# Value of biaxial strain in the (110) plane giving a required strain normal to the plane for AlSb (zinc blende)

Which biaxial strain in the (110) plane gives AlSb (zinc blende) a strain normal to the plane of 1.05 %, within 0.10 %? This is determined with PBEsol in the unnamed plane-wave code. No settings other than -1.5, -0.75, +0.75 and +1.5 % are available for runs.

The search starts at +1.5 %, with a result of -0.92 %. The current value is too low. It is known that a crystal that is stretched in a plane usually gets thinner across it. The next setting is therefore -0.75 %, giving 0.51 %. Taking the last two runs as a straight line, the target falls at about -1.60 %. The closest setting available, -1.5 %, yields 1.05 %. This is within the tolerance. The search is complete after three runs.

The table below gives every run in order of execution.

| strain (%) | normal strain (%) |
|---|---|
| 1.5 | -0.92 |
| -0.75 | 0.51 |
| -1.5 | 1.05 |